This search seeks the biaxial strain in the (0001) plane for which the density of Ti3O (P312) equals 4.822 g/cm³ within 0.007 g/cm³. All runs are CHGNet 0.3.0 calculations in the chgnet package. Only the settings -2, -1, 0, +1 and +2 % are available for calculation.

Starting at 0 %, the result is 4.840 g/cm³.

The last result was too high. The relevant physical fact is that stretching a crystal usually lowers its density. Accordingly, +2 % was chosen next. This run gave 4.771 g/cm³.

The target lies between the results at 0 % and +2 %. The next run is at +1 %, between the two, and gives 4.806 g/cm³.

The settings 0 % and +1 % are neighbours among those available. The target of 4.822 g/cm³ lies between their results. Neither result is within the tolerance. The closer one comes from +1 %, with 4.806 g/cm³. A straight line between the two results reaches the target at about +0.5 %.